At which shear strain between [110] and [001] does the band gap of C (diamond) reach 3.737 eV, within 0.010 eV? We answer this with PBEsol calculations in VASP. Keep in mind that runs can be done at 0, +1.8, +3.6 and +5.4 % and nowhere in between.

Start with +3.6 %: the result is 3.877 eV. This is above the target, but one point does not give a direction. A second run at +5.4 % gives 3.731 eV. That is close enough to the target of 3.737 eV, and we are done after two runs. Between the runs, exactly 3.737 eV would lie at about +5.33 %, by interpolation.